We determine the biaxial strain in its plane for which the mean nearest-neighbour distance of In2Te3 (single layer) equals 2.8837 Å within 0.0010 Å, and we do so by running LDA calculations in GPAW. Only the settings 0, +0.75, +1.5 and +2.25 % are open to us for calculations.

The first run, at 0 %, gives 2.8774 Å.

So far the result is too low. We know that stretching a crystal usually moves its atoms apart. This points to +0.75 %, which yields 2.8834 Å.

The result falls within the tolerance, so no further run is needed.